This section finds, by LDA calculations in SIESTA 5.4.2, the thickness of a film with (110) faces at which the minimum direct gap of InN (zinc blende) comes within 0.02 eV of 0.78 eV. Calculations are available only at 5.3, 7.1, 8.8 and 10.6 Å.

At 10.6 Å, the calculation yields 0.54 eV.
The value from the first run, taken at the outermost setting, was too low. This left one side of the range open, and 7.1 Å was tried next, with the result 0.78 eV.
This meets the target within the tolerance. No further runs were made.